The question is at which biaxial strain in the (0001) plane the volume per atom of Zn4CdS5 (P3m1) reaches 20.635 Å³, within 0.060 Å³. I answer it with r2SCAN calculations in VASP. The set of settings I can compute is fixed to -2, -1, 0, +1 and +2 %, and no other setting can be checked.

Run 1 is at +2 %. It gives 21.228 Å³. So far the value is too high. It is known that stretching a crystal usually gives it more volume. I therefore choose 0 % as the next setting and obtain 20.657 Å³. The result lies within the tolerance. I end the search after two runs.